The aim is to identify, among 14 crystals that contain iron, a crystal whose density is 7.6 g/cm³ within 0.4 g/cm³. Calculations with SevenNet-0 in SevenNet are performed on one candidate at a time. Each candidate's mean atomic mass has been determined previously and is shown below.

```
candidate      structure  mean atomic mass (u)
Fe2RuBiO6             R3                  51.8
FeHO2               Pnma                  22.2
FeAsO3               R3m                  35.8
CsFeS2              Immm                  63.2
FeSiGe              Ima2                  52.2
Fe2CoNiPt3Rh        Pmm2                 114.7
Fe5Ni4Pt          P4/mmm                  70.9
Fe4SbP              P4mm                  62.7
BaFe4Sb12           Im-3                 107.2
ScFeO3               R-3                  29.8
Fe3Pt         Cu3Au type                  90.7
Ca2MnFeSi2         P-4m2                  41.2
NbFe6Sn6          P6/mmm                  87.7
CrFeAuPt            Pmm2                 125.0
```

Prior results for crystals that contain iron suggest that the density is mostly higher where the mean atomic mass is higher, and the search makes use of this relation. For Fe2RuBiO6, the first candidate, the density is found to be 7.1 g/cm³. As the result is too low, Fe4SbP is chosen next, its mean atomic mass of 62.7 u being higher. It produces 7.8 g/cm³. This crystal thus satisfies the condition of the search, which ends here.